A target density among crystals of two elements

Calculations with PBE in the unnamed plane-wave code search 10 crystals of two elements for a density of 2.87 g/cm³, within 0.40 g/cm³. One candidate is calculated at a time.

Each candidate's mean atomic mass is known beforehand, as listed below.

| candidate | mean atomic mass (u) |
|---|---|
| TiSi (Pnma) | 38.0 |
| Sc2W (P6/mmm) | 91.3 |
| CoSi (P2_13) | 43.5 |
| WB3 (Cu3Au type) | 54.1 |
| Zn2Ga (I4/mmm) | 66.8 |
| Mg3H8 (P-6m2) | 7.4 |
| W3Si (I4mm) | 144.9 |
| Ru3P (Cu3Au type) | 83.5 |
| SiO2 (Cmc2_1) | 20.0 |
| Hf7Cl (P-6m2) | 160.6 |

For crystals of two elements, earlier results link a higher mean atomic mass with a higher density in most cases. The choice of the next candidate followed this rule.

The first candidate is Ru3P. Its density is 10.34 g/cm³.

The result is above the target. So the next candidate has a lower mean atomic mass: Mg3H8, at 7.4 u. It gives 1.17 g/cm³.

A straight line through the last two results puts the target at a mean atomic mass of about 21.5 u. Of the remaining candidates, SiO2 comes nearest, with 20.0 u. It gives 4.00 g/cm³.

Of the values computed in three runs, the one for SiO2 (4.00 g/cm³) came closest. By those results and the search rule, the wanted crystal should have a mean atomic mass between 7.4 u and 20.0 u. No untried candidate falls there, so the search ends without a result.